Band gap among crystals with the rock-salt structure

The aim is to identify, among 12 crystals with the rock-salt structure, a crystal whose band gap is 6.436 eV within 0.200 eV. Calculations with PBE0@PBE in GPAW 26.7.0 are performed on one candidate at a time. The atomic positions and cell shapes were taken from earlier relaxations carried out with PBE. Each candidate's mean atomic mass has been determined previously and is shown below.

\begin{tabular}{lr}
\hline
candidate & mean atomic mass (u) \\
\hline
MgTe & 76 \\
CaS & 36 \\
CdS & 72 \\
TlBr & 142 \\
MgO & 20 \\
CaO & 28 \\
BaO & 77 \\
SrO & 52 \\
NaBr & 51 \\
AgI & 117 \\
AgCl & 72 \\
NaF & 21 \\
\hline
\end{tabular}

Earlier results for crystals with the rock-salt structure show that those with a higher mean atomic mass mostly have a smaller band gap, and this tendency guides the choice of candidates.

Starting with NaF, the calculated band gap amounts to 9.025 eV.

This result is too high, so a crystal with a higher mean atomic mass is taken next: CdS, whose mean atomic mass is 72 u. It gives 1.805 eV.

A linear estimate based on the last two calculations gives a mean atomic mass of approximately 39 u. The search continues with CaS, whose mean atomic mass of 36 u is the nearest available, and obtains 4.302 eV.

Because this value is below the target, the next calculation concerns CaO, whose mean atomic mass is lower, at 28 u. It returns 6.385 eV.

The value lies within the tolerance of the target, and the crystal sought has been identified after four runs.